**Dependence of the effective hole mass of Na2Pb2I3Cl3 (P-4m2) on the pressure**

This section determines the pressure that brings the effective hole mass of Na2Pb2I3Cl3 (P-4m2) to 0.586 mₑ, to within 0.007 mₑ, using PBE as implemented in VASP. Calculations are available only at the settings 0, 0.5, 1 and 2 GPa.

At 0 GPa, the first calculation yields 0.655 mₑ. First run: extreme setting, value too high. Only the settings on one side remain, so 0.5 GPa comes next. Result: 0.614 mₑ. From the last two runs, a linear estimate puts the target at roughly 0.84 GPa. At 1 GPa, the nearest setting available, the result is 0.582 mₑ. Since this value is within the tolerance of the target value, no further runs are needed.